# Screening crystals of space group C222 for a target bulk modulus

Among 11 crystals of space group C222, a crystal with a bulk modulus of 76.86 GPa, within 5.00 GPa, was sought. Candidates were calculated one after another using PET-MAD-S 1.6 in UPET 0.3.1.

For each candidate, mean nearest-neighbour distance was available from earlier calculations and is shown here.

```
candidate    mean nearest-neighbour distance (Å)
Ti2NbGe6                                  2.6379
Mg2CdHg2Te5                               2.8131
Ta2MoSi6                                  2.5525
Sr2AuPd3Ge4                               2.6985
AlGa4InAs6                                2.4727
V3Si4As2                                  2.4755
CuAgSn8                                   2.7866
SiGeSn2                                   2.7932
NbW2Si6                                   2.5500
Ti2VWSi8                                  2.4965
In3SbP2                                   2.6121
```

Earlier results for crystals of space group C222 showed that those with a larger mean nearest-neighbour distance mostly had a lower bulk modulus. This guided the choice of candidates. Starting with SiGeSn2, the result was 64.39 GPa. The result was below the target, so the next candidate had a smaller mean nearest-neighbour distance. This was CuAgSn8 (2.7866 Å), which gave 51.57 GPa. Against the rule of thumb, the value for CuAgSn8 lay further from the target, so mean nearest-neighbour distance was not all that counted. More candidates followed. Being too low, the value called for a crystal with a smaller mean nearest-neighbour distance. Sr2AuPd3Ge4, at 2.6985 Å, was chosen and gave 77.85 GPa. Sr2AuPd3Ge4 met the target with 77.85 GPa, after three runs.